Searching crystals that contain sulfur for a chosen mean nearest-neighbour distance

Let's find which of 12 crystals that contain sulfur reaches a mean nearest-neighbour distance of 2.4662 Å, within 0.0060 Å. The mean nearest-neighbour distance of each candidate comes from Stillinger-Weber in LAMMPS, one at a time. We start with the mean atomic mass, which is known for all of them.

```
candidate,mean atomic mass (u)
Hg5TeS4 (I-4m2),126
Zn4Se3S (Cm),66
Zn3CdTeSe2S (Cm),78
ZnCd3SeS3 (Pm),72
Hg7Te5SeS (Cm),154
Cd8TeSe4S3 (P3m1),90
ZnHg5SeS5 (P2),109
Hg3SeS2 (Cc),124
Cd2TeS (P3m1),96
Zn3CdTe2SeS (Amm2),84
Hg4TeSeS2 (P1),134
Cd2TeS (P6_3mc),96
```

The choice is guided by earlier results for crystals that contain sulfur, in which a higher mean atomic mass mostly came with a larger mean nearest-neighbour distance. For the first run we take Zn4Se3S and get 2.4066 Å. Since that's too low, we look for a higher mean atomic mass. For Zn3CdTe2SeS the mean atomic mass is 84 u, and the result is 2.4968 Å. The linear estimate says a mean atomic mass of about 78 u. The best match left is Zn3CdTeSe2S, with 78 u, and it comes out at 2.4643 Å. Since the result is within the tolerance of the target value, this is the crystal we wanted.